In this example we have 11 crystals that contain zirconium and want to find one whose band gap is 3.803 eV, within 0.100 eV. The band gap is calculated for one candidate at a time, using PBEsol in CP2K. For these calculations we started from crystal structures that had been relaxed with r2SCAN. We already know the mean atomic mass for all candidates, and it is listed below.

```
candidate  structure  mean atomic mass (u)
Zr3HfO8         C2/m                  48.3
Zr2SiGe         Pmmm                  70.8
ZrRuSi         P-62m                  73.5
ZrTiGe         P-62m                  70.6
Sr3ZrHfO7       I4mm                  53.7
ZrTiPb2O6       I4mm                  64.9
KLaZrSnO6    P-42_1m                  48.4
ZrTi2CN2      I4/mmm                  37.8
ZrO2        I4_1/amd                  41.1
Zr2HfO6       I4/mmm                  50.8
ZrCo6Ge6      P6/mmm                  67.7
```

A helpful pattern comes from earlier results for crystals that contain zirconium: when the mean atomic mass is higher, the band gap is mostly smaller. We use this to decide where to look.

We begin with ZrTiPb2O6, whose band gap comes out as 2.064 eV.

This is too low, so we next try a crystal with a lower mean atomic mass: Zr2HfO6, whose mean atomic mass is 50.8 u. It gives 3.464 eV.

Estimate by straight line: mean atomic mass ≈ 47.4 u. Next Zr3HfO8 (48.3 u): 3.421 eV.

The rule of thumb did not work for Zr3HfO8, whose result lies further from the target. The mean atomic mass is evidently not the whole story, and we keep searching. To bring the value up toward the target, we pick a crystal with a lower mean atomic mass, namely ZrO2 with 41.1 u. It yields 3.852 eV.

Since this result falls within the tolerance, we have found the crystal that matches 3.803 eV, after four runs.